The target was a volume per atom of 23.0 Å³, within 0.1 Å³, for MgCd2S3 (P6_3mc), to be reached by choosing the pressure. The calculations were done with r2SCAN in GPAW. Runs were possible only at 0, 1.5, 3, 4.5 and 6 GPa.

A first run was made at 1.5 GPa, giving 23.9 Å³. The value so far was too high. Since pressure lowers the volume per atom, the next run used 3 GPa, which gave 23.4 Å³. The straight line through the two latest points met the target at about 4.2 GPa. At 4.5 GPa, the nearest available setting, the result was 22.9 Å³. The result matched the target of 23.0 Å³ within the tolerance, and no further runs were made.

The table below lists all runs described above, in the order in which they were made.

| pressure (GPa) | volume per atom (Å³) |
|---|---|
| 1.5 | 23.9 |
| 3 | 23.4 |
| 4.5 | 22.9 |